Finding the biaxial strain in the (0001) plane that gives BN (P6_3/mmc) a chosen minimum direct gap

At which biaxial strain in the (0001) plane does the minimum direct gap of BN (P6_3/mmc) come to 4.684 eV, within 0.010 eV? We answer this with HSE06@PBE calculations in GPAW 26.7.0. Before these calculations, the structures had been relaxed with rev-vdW-DF2. Only the following settings can be computed: -1.5, -0.75, 0, +0.75 and +1.5 %.

The search begins at 0 %. This gives 4.805 eV. Too high. A single run cannot show the direction. The next run is at +1.5 %. It yields 4.687 eV. This matches the target of 4.684 eV within the tolerance. The search ends after two runs.